**Search for a chosen isotopically pure lattice thermal conductivity at 300 K among crystals with the half-Heusler structure**

An isotopically pure lattice thermal conductivity at 300 K of 11.70 W/(m K), within 0.60 W/(m K), is sought among 13 crystals with the half-Heusler structure. Candidates are calculated one after another with PBEsol in VASP. The table lists the candidates with their transverse speed of sound. The values come from earlier calculations.

| candidate | transverse speed of sound (km/s) |
|---|---|
| LiMgN | 5.910 |
| TiPtGe | 2.518 |
| TaCoSn | 2.821 |
| LiZnN | 4.314 |
| ScAuGe | 2.259 |
| ScAuSn | 2.331 |
| ScNiBi | 2.601 |
| ZrCoBi | 2.595 |
| ScNiSb | 3.268 |
| ScAuSi | 2.529 |
| ZrPdSi | 3.018 |
| TiNiGe | 3.644 |
| LaPtSb | 1.836 |

In crystals with the half-Heusler structure, the transverse speed of sound and the isotopically pure lattice thermal conductivity at 300 K mostly rise together, as earlier results show. Those with a higher transverse speed of sound thus tend to have a higher isotopically pure lattice thermal conductivity at 300 K. This guided the search.

First, TaCoSn is tried. It gives an isotopically pure lattice thermal conductivity at 300 K of 21.78 W/(m K). This lies above the target. A lower transverse speed of sound is needed. LaPtSb has 1.836 km/s and gives 1.28 W/(m K). A straight line through the two latest results points to a transverse speed of sound near 2.337 km/s. ScAuSn has a transverse speed of sound of 2.331 km/s, the closest among those left. The result is 11.35 W/(m K). This is the crystal that was looked for. No further crystals were checked.